**Finding a target shear modulus among crystals that contain carbon**

The question was which of 10 crystals that contain carbon had a shear modulus of 195.90 GPa, within 6.00 GPa. We calculated the shear modulus one candidate at a time, with PBEsol in the unnamed code. We started from earlier results. The table gives the formation energy for each candidate.

```
candidate  structure  formation energy (eV/atom)
Si4GeC          P3m1                      0.2932
MoSiC2        P6_3mc                      0.2794
VTl2CS         P-6m2                      0.2912
Si5GeC6         P3m1                     -0.1593
TaAlC2          R-3m                     -0.1569
Cr4C3N         Pm-3m                     -0.0654
TaNb3V2C6       C2/m                     -0.5712
TaMo2SiC4       P3m1                      0.2302
Si2C              Cm                      0.2214
TaW2CN2           Cm                     -0.6619
```

For crystals that contain carbon, earlier data linked formation energy and shear modulus. A higher formation energy mostly came with a lower shear modulus. That guided which candidate we tried.

We started with Si4GeC. It gave 51.18 GPa. The result was below the target. We chose TaW2CN2, whose formation energy was lower at -0.6619 eV/atom. It gave 253.14 GPa. A straight line through the last two results put the target at a formation energy of about -0.3912 eV/atom. Of the crystals left, TaNb3V2C6 came nearest, with -0.5712 eV/atom. It gave 212.13 GPa. Too high. The next candidate needed a higher formation energy. TaAlC2 had -0.1569 eV/atom and gave 149.42 GPa. The value fell short, so we moved to a lower formation energy. Si5GeC6, at -0.1593 eV/atom, gave 179.47 GPa. The target window for formation energy was set at -0.5712 eV/atom to -0.1593 eV/atom. It followed from the earlier results and the rule that guided the search. No candidate left untried had a formation energy inside it. The nearest value was TaNb3V2C6's, 212.13 GPa. The search ended there.